We search 13 films with (11-20) faces that contain phosphorus for an electron affinity of 3.869 eV, within 0.050 eV, calculating one candidate after another with PBE in SIESTA 5.4.2. Before these calculations, the structures had been relaxed with PBEsol.

For each candidate, the band gap is already known from earlier calculations, as listed here.

```json
[
  {"candidate": "AlGaSbP(11-20)", "crystal structure": "R3m", "film": "6.1 Å", "band gap (eV)": 0.00},
  {"candidate": "Al2GaIn2P5(11-20)", "crystal structure": "R3m", "film": "4.0 Å", "band gap (eV)": 2.03},
  {"candidate": "Ga3SbAsP(11-20)", "crystal structure": "P3m1", "film": "8.1 Å", "band gap (eV)": 0.92},
  {"candidate": "Al4GaSb4P(11-20)", "crystal structure": "R3m", "film": "4.3 Å", "band gap (eV)": 1.54},
  {"candidate": "YZnPO(11-20)", "crystal structure": "R-3m", "film": "7.7 Å", "band gap (eV)": 1.50},
  {"candidate": "AlGa2SbP2(11-20)", "crystal structure": "–", "film": "8 Å, Sb at the surface", "band gap (eV)": 0.92},
  {"candidate": "AlGa3AsP3(11-20)", "crystal structure": "R3m", "film": "7.8 Å", "band gap (eV)": 1.19},
  {"candidate": "InBP2(11-20)", "crystal structure": "R3m", "film": "5.4 Å", "band gap (eV)": 0.21},
  {"candidate": "In3SbAsP(11-20)", "crystal structure": "P3m1", "film": "4.4 Å", "band gap (eV)": 1.61},
  {"candidate": "B2PN(11-20)", "crystal structure": "R3m", "film": "8.7 Å", "band gap (eV)": 0.20},
  {"candidate": "Al2GaP2N(11-20)", "crystal structure": "P3m1", "film": "7.3 Å", "band gap (eV)": 1.46},
  {"candidate": "GaIn4Sb2P3(11-20)", "crystal structure": "R3m", "film": "8.5 Å", "band gap (eV)": 1.01},
  {"candidate": "AlIn4As2P3(11-20)", "crystal structure": "R3m", "film": "4.2 Å", "band gap (eV)": 1.86}
]
```

For films with (11-20) faces that contain phosphorus, earlier results point to a pattern: when the band gap is larger, the electron affinity is mostly smaller. We choose candidates with that in mind. Starting with In3SbAsP(11-20), we get 3.344 eV. Too low. We move to a smaller band gap and take Ga3SbAsP(11-20), with 0.92 eV, which gives 3.849 eV. That is close enough to 3.869 eV. This crystal is the answer, and the search took two runs.